For Cs3AlF6 (Fm-3m), the strain along [110] under uniaxial stress is sought at which the transverse strain equals -0.26 % to within 0.05 %. The transverse strain is calculated with PBEsol using SIESTA. It should be recorded that runs were possible at -1, -0.5, +0.5 and +1 % and at no other settings.

At +1 %, the result was -0.47 %.

Since the value so far is too low and a crystal that is stretched in one direction usually shrinks across it, the search continued with +0.5 %. This run gave -0.28 %.

The result agrees with the target of -0.26 % within the tolerance, so no further runs are needed. The search took two runs.